Adjusting the thickness of a film with (110) faces to give CaO (rock salt) a chosen ionisation energy

The question here is at which thickness of a film with (110) faces the ionisation energy of CaO (rock salt) reaches 3.794 eV, within 0.002 eV. Calculations with r2SCAN in VASP answer it. The crystal structures themselves had been relaxed beforehand with a different method, PBE. Keep in mind that we can only run the calculations at 3.4, 6.8, 10.2 and 13.7 Å, so the answer has to be one of those settings.

A first run at 3.4 Å gives 3.981 eV. Starting at an extreme setting has a useful consequence here: the value was too high, so every remaining candidate lies on the same side. The next run used 6.8 Å and returned 3.852 eV.

Still not there, although the change went the right way. The next setting is 10.2 Å, further on, and it gives 3.794 eV. That is within the tolerance, so the search stops here.